**Selection of a crystal by band gap from crystals of space group P2_1/c**

The aim is to find which of 13 crystals of space group P2_1/c has a band gap of 2.662 eV, within 0.100 eV. The band gap is calculated with HSE06@PBE in GPAW 26.7.0, one candidate at a time. The calculations use structures relaxed with r2SCAN.

Known values of the mean atomic mass for the candidates:

| candidate | mean atomic mass (u) |
|---|---|
| Ba2Sb2O5 | 66 |
| Sb2O5 | 46 |
| Sr2ZrHfO6 | 54 |
| NbSbO4 | 46 |
| NaHSO4 | 17 |
| HfSnO4 | 60 |
| Mg3WO6 | 35 |
| ZrSnO4 | 46 |
| HfGeO4 | 53 |
| Ba2ZrHfS6 | 74 |
| HfSiO4 | 45 |
| ZrSiO4 | 31 |
| Zn2SiSnO6 | 37 |

For crystals of space group P2_1/c, earlier results show that a higher mean atomic mass mostly goes with a smaller band gap, and the choice of candidates follows this.

1. The first candidate is HfSiO4, with a band gap of 5.030 eV.
2. To lower the result, Ba2ZrHfS6 is chosen for its higher mean atomic mass of 74 u. It gives 2.128 eV.
3. A linear estimate from the last two results gives a mean atomic mass of about 69 u. The closest remaining candidate, Ba2Sb2O5 at 66 u, yields 2.641 eV.

The result meets the target of 2.662 eV within tolerance, and the search ends with this crystal after three runs.